The target is a band gap of 0.37 eV, within 0.08 eV. There are 11 crystals of space group P-43m that contain carbon to choose from. Each is calculated in turn with PBEsol in GPAW 26.7.0.

For each candidate, earlier calculations provide the volume per atom. These values are given in the table.

```
candidate  volume per atom (Å³)
SiC7                      6.823
Ti4GeC3                  14.965
Ge3C5                    10.205
Zr3SnC4                  16.030
Sn3C5                    12.757
Si3SnC4                  11.595
Ge5C3                    14.430
Si3GeC4                  10.790
Si3C5                     9.168
Sn5C3                    19.935
Si3PbC4                  11.954
```

We choose candidates using a trend in earlier results for crystals of space group P-43m that contain carbon. In these, the band gap is mostly smaller when the volume per atom is larger.

For Si3C5, the first candidate, the calculated band gap is 1.23 eV.

Too high. A crystal with a larger volume per atom is next. Si3PbC4 has 11.954 Å³ and gives 2.00 eV.

The result for Si3PbC4 moved away from the target, against the rule of thumb. So the volume per atom is not all that counts. The search goes on. Since the value is too high, we move to a larger volume per atom. The candidate is Sn5C3 (19.935 Å³), which gives 0.00 eV.

This is under the target. Next is Zr3SnC4, with a smaller volume per atom of 16.030 Å³. The result is 0.33 eV.

The result is close enough to the target of 0.37 eV. This crystal is the answer, found after four runs.